The task is to find which of 12 crystals of space group I-4 has a minimum direct gap of 3.2 eV, to within 0.1 eV. The minimum direct gap is calculated for one candidate at a time with PBE0 in VASP. All structures were first relaxed at the PBE level.

The candidates and their known mean atomic masses are listed below.

\begin{tabular}{lr}
\hline
candidate & mean atomic mass (u) \\
\hline
ZrSi4GeN8 & 27.73 \\
Si4GePbN8 & 36.02 \\
ZrHfTi2O8 & 41.12 \\
HfSi4GeN8 & 33.97 \\
In2CdTe4 & 121.78 \\
HfGe5N8 & 46.69 \\
Ga5As4P & 67.93 \\
TiSi4GeN8 & 24.64 \\
Ga2CdTe4 & 108.89 \\
SiGe5N8 & 35.95 \\
YNbSi2O8 & 30.50 \\
Al2CdTe4 & 96.68 \\
\hline
\end{tabular}

The selection draws on earlier results for crystals of space group I-4, in which a higher mean atomic mass has mostly been accompanied by a smaller minimum direct gap.

First candidate: Al2CdTe4, giving a minimum direct gap of 3.0 eV.

Next comes Ga5As4P, chosen for its lower mean atomic mass of 67.93 u because the last result was too low, and it yields 1.9 eV.

The result for Ga5As4P does not follow the trend with mean atomic mass, so the mean atomic mass is clearly not all that counts. Next comes YNbSi2O8, chosen for its lower mean atomic mass of 30.50 u because the last result was too low, and it yields 5.0 eV.

The straight line through the two latest results meets the target at a mean atomic mass of about 52.23 u. Among the remaining crystals HfGe5N8, with 46.69 u, is closest, and its result is 3.2 eV.

That matches the target of 3.2 eV, so this is the crystal being looked for.